# Which thickness of a film with (10-10) faces gives InAs (wurtzite) the right band gap

So, for InAs (wurtzite): which thickness of a film with (10-10) faces brings its band gap to 1.4 eV, to within 0.1 eV? We'll work it out with PBE+D3(BJ), using VASP 6.6.1. The structures themselves were relaxed beforehand with PBEsol. Keep in mind that the choices are 3.7, 7.4, 11.2 and 14.9 Å. We can't do a run at any other setting.

At 14.9 Å, the result is 0.4 eV. Too low on the first try, and that was at the end of the range, so there is nothing further in that direction. We go to 7.4 Å, which comes out at 0.8 eV.

Good direction, so we keep going to 3.7 Å, which gives 1.4 eV. That's within the tolerance of the target, so we can stop here.

For reference, this is the full list of runs, kept in the order we ran them.

```
thickness (Å)  band gap (eV)
14.9                     0.4
7.4                      0.8
3.7                      1.4
```